### Setting the elastic constant C44 of LaAgSb2 (P4/nmm) by varying the pressure

At which pressure does the elastic constant C44 of LaAgSb2 (P4/nmm) reach 25.36 GPa, within 1.00 GPa? Calculations with PET-OMAD-S in UPET 0.3.1 answer this. Runs can only be done at 0, 2, 4 and 8 GPa. Nothing in between is available.

A first run at 4 GPa gives a value of 37.39 GPa. This is too high, and a single run does not show which way to go. A second run at 8 GPa gives 44.47 GPa. Wrong direction: the next setting is 0 GPa, on the opposite side, and it yields 25.42 GPa. The run at 0 GPa gives 25.42 GPa, which meets the target, after three runs in total.